**Setting the minimum direct gap of Na2Sb2TeSe3 (Pm) by biaxial strain in the (001) plane**

Calculations with mBJ in VASP are used to locate the biaxial strain in the (001) plane at which the minimum direct gap of Na2Sb2TeSe3 (Pm) equals 1.54 eV to within 0.01 eV. Before the property calculations, each structure was relaxed with PBEsol. Runs are available only at -3, -2, -1 and 0 %.

At 0 %, the starting point, the result is 1.44 eV.

With the first run at an end of the range and its result too low, the remaining candidates lie on one side. −2 % is run next and gives 1.55 eV.

This is within the tolerance, and the search ends.